**Search over biaxial strain in the (0001) plane for a target minimum direct gap of AlGaSbAs (P3m1)**

Calculations with HSE06 in VASP were used to find at which biaxial strain in the (0001) plane the minimum direct gap of AlGaSbAs (P3m1) came to 0.884 eV, within 0.020 eV. Relaxed structures were taken from prior LDA calculations. The settings open to the runs were limited to -2, -1, 0, +1 and +2 %.

The first run, at +1 %, gave 0.989 eV. The result lay above the target, and a second point was needed to find the direction. At +2 % the value was 0.874 eV. The result matched the target of 0.884 eV within the tolerance, and no further runs were made.